**Looking among crystals of four elements for a given band gap**

Among 13 crystals of four elements, I want the one whose band gap comes to 2.53 eV within 0.10 eV. The band gap is calculated with r2SCAN in GPAW, candidate by candidate. The geometries come from an earlier relaxation with PBE. Known mean atomic mass of each candidate:

| candidate | structure | mean atomic mass (u) |
|---|---|---|
| Li2TaVO6 | P4/m | 34.18 |
| K3Cr2CuO8 | P-3m1 | 29.49 |
| Hf2VWSi4 | Pmmm | 88.01 |
| Li4GaBSb2 | R-3m | 43.98 |
| Al2GaP2N | P3m1 | 33.27 |
| YAl3B2N6 | P3m1 | 22.96 |
| CaAl2SiPb | P3m1 | 65.87 |
| Ga3InAs3N | Pmm2 | 70.35 |
| AlGa7As5P3 | Cm | 61.41 |
| ScNbSi2O8 | I-4m2 | 26.84 |
| LiGe2BiO6 | P4/mmm | 45.72 |
| K2NaAlP2 | Ibam | 31.69 |
| LuZnAlPd | F-43m | 93.44 |

In earlier results for crystals of four elements, mean atomic masses and band gaps mostly move in opposite directions, a higher mean atomic mass with a smaller band gap. That guides which candidate I try. For Li2TaVO6, the first candidate, the band gap is 1.09 eV. Too low, so next a crystal with a lower mean atomic mass: YAl3B2N6, at 22.96 u. It gives 2.58 eV. That is the one. I stop here.